From a set of 9 films with (11-20) faces that contain palladium, a crystal with a surface energy of 1.6 J/m² (tolerance 0.1 J/m²) is sought. The calculations are carried out with PBE in GPAW 26.7.0, for one candidate at a time. Previous calculations give the following values of the mean nearest-neighbour distance for the candidates.

| candidate | crystal structure | film | mean nearest-neighbour distance (Å) |
|---|---|---|---|
| FePd(11-20) | R-3m | 9.5 Å | 2.583 |
| Cs2PdC2(11-20) | P-3m1 | 5.8 Å | 2.162 |
| PdPtSi4(11-20) | R-3m | 8.7 Å | 2.504 |
| Ti4PdSi(11-20) | P-6m2 | 6.7 Å | 2.560 |
| PdPt(11-20) | R-3m | 5.6 Å | 2.632 |
| ScTaPd2Sn2(11-20) | R3m | 4.5 Å | 2.629 |
| CoPdSeO(11-20) | R3m | 7.9 Å | 2.034 |
| PdRuSi4(11-20) | R-3m | 8.1 Å | 2.433 |
| Rb2PdC2(11-20) | P-3m1 | 5.5 Å | 2.089 |

For films with (11-20) faces that contain palladium, previous results show a tendency for the surface energy to be higher where the mean nearest-neighbour distance is larger. This is used to guide the search.

Cs2PdC2(11-20) is taken as the starting candidate, and its surface energy is found to be 0.1 J/m². Too low. The search turns to PdPt(11-20), whose mean nearest-neighbour distance of 2.632 Å is larger, and finds 1.8 J/m². The straight line defined by the last two results meets the target at a mean nearest-neighbour distance of approximately 2.577 Å. The next calculation is therefore for FePd(11-20), whose mean nearest-neighbour distance of 2.583 Å is the closest available, and it gives 1.6 J/m². This crystal therefore meets the target of 1.6 J/m² within the tolerance and is the one sought.